Adjusting biaxial strain in the (001) plane to reach a target minimum direct gap for Ga2AsP (P-4m2)

This section describes a search for the biaxial strain in the (001) plane at which the calculated minimum direct gap of Ga2AsP (P-4m2) equals 0.932 eV within 0.020 eV. All runs used PBEsol as implemented in ABINIT. Runs are available at 0, +0.75, +1.5 and +2.25 % and at no other settings.

At 0 %, the calculated value is 1.024 eV. Since the first run was made at an extreme setting and the value obtained was too high, the remaining settings all lie on one side. Of these, +1.5 % is the next, and it gives 0.827 eV. The last two values, joined by a straight line, point to about +0.70 %. Since +0.75 % is the closest available setting, it was used next and gives 0.941 eV. This lies within the tolerance, and the search ends here.